**TaB2 (P6/mmm): adjusting the pressure to obtain a set elastic constant C33**

This search looked for the pressure that gave TaB2 (P6/mmm) an elastic constant C33 of 529 GPa, within 3 GPa. The elastic constant C33 was calculated with PBEsol, using VASP. We were able to run the calculations at 0, 3, 6 and 9 GPa and at no other settings.

I started at 3 GPa, which gave 503 GPa.

The value was below the target. Since one run could not show the direction, a second run was made at 9 GPa, which gave 537 GPa.

Since the target fell between the values at 3 GPa and 9 GPa, I chose 6 GPa, which lies between them. This gave 520 GPa.

The search stopped with no setting inside the tolerance. Between the neighbouring settings 6 GPa and 9 GPa the result passed 529 GPa, but neither point was near enough. The closest was 9 GPa, which gave 537 GPa. Drawing a straight line between the two results gave roughly 7.6 GPa for the target.